The question is which of 14 crystals of space group P4/nmm that contain antimony reaches a density of 5.56 g/cm³, to within 0.20 g/cm³. Each candidate is calculated in turn using PBE in the unnamed code.

The following table gives the known mean atomic mass of each candidate.

```json
[
  {"candidate": "Sn2Sb", "mean atomic mass (u)": 119.73},
  {"candidate": "BaMgSbF", "mean atomic mass (u)": 75.60},
  {"candidate": "PtSb2", "mean atomic mass (u)": 146.20},
  {"candidate": "CaSbC", "mean atomic mass (u)": 57.95},
  {"candidate": "PdSbTe", "mean atomic mass (u)": 118.59},
  {"candidate": "In3SbAs2", "mean atomic mass (u)": 102.68},
  {"candidate": "CsSb2", "mean atomic mass (u)": 125.48},
  {"candidate": "Sb", "mean atomic mass (u)": 121.76},
  {"candidate": "Rb2Sb", "mean atomic mass (u)": 97.57},
  {"candidate": "BaZnSbF", "mean atomic mass (u)": 85.87},
  {"candidate": "SbBr", "mean atomic mass (u)": 100.83},
  {"candidate": "Zn2Sb", "mean atomic mass (u)": 84.17},
  {"candidate": "SiSb2", "mean atomic mass (u)": 90.54},
  {"candidate": "NbSb", "mean atomic mass (u)": 107.33}
]
```

The choice was guided by earlier results for crystals of space group P4/nmm that contain antimony, among which those with a higher mean atomic mass mostly also have a higher density.

For the first candidate, In3SbAs2, the result is 6.51 g/cm³. Since the value is too high, the next candidate is SiSb2, with a lower mean atomic mass of 90.54 u. Its result is 5.58 g/cm³. This crystal meets the target within the tolerance, which ended the search after two runs.